The aim was to find which of 16 crystals that contain lutetium had a minimum direct gap of 4.528 eV, within 0.300 eV. The minimum direct gap was calculated for one candidate at a time with HSE06@PBE in GPAW. Relaxation of the structures had been done with PBEsol, ahead of the calculations listed here.

Each candidate's mean atomic mass, known beforehand, is given in the table below.

| candidate | structure | mean atomic mass (u) |
|---|---|---|
| LaLuAl2O6 | P4/nbm | 46.38 |
| LuGa2InO6 | R3 | 52.52 |
| LuYAl2O6 | P4/mmm | 41.38 |
| Cs2NaLuCl6 | Fm-3m | 67.65 |
| LuPO4 | P6_422 | 44.99 |
| LiLuF4 | I4_1/a | 42.98 |
| NaLiLu2O4 | I-4m2 | 55.48 |
| KLuSn2O6 | P4/mmm | 54.75 |
| Lu2MgS4 | spinel | 71.78 |
| RbLuTe2 | R-3m | 128.91 |
| LaLu2YO6 | R32 | 67.38 |
| KLuF4 | R-3m | 48.34 |
| Lu2H2C | I-4m2 | 72.79 |
| Lu2GaInO6 | P-6m2 | 63.05 |
| LuF3 | ReO3 type | 57.99 |
| LuPO4 | P6_222 | 44.99 |

Previous results for crystals that contain lutetium indicated that the minimum direct gap mostly fell as the mean atomic mass rose, those with a higher mean atomic mass having a smaller minimum direct gap. The search followed this.

LiLuF4 came first and gave a minimum direct gap of 10.291 eV.

Being too high, the result pointed to a higher mean atomic mass. Lu2H2C (72.79 u) was calculated next and gave 2.180 eV.

A straight line through the last two results put the target at a mean atomic mass of about 64.16 u. Of the candidates left, Lu2GaInO6 came nearest, at 63.05 u, and gave 4.310 eV.

This one fell within the tolerance and was taken as the result of the search for 4.528 eV.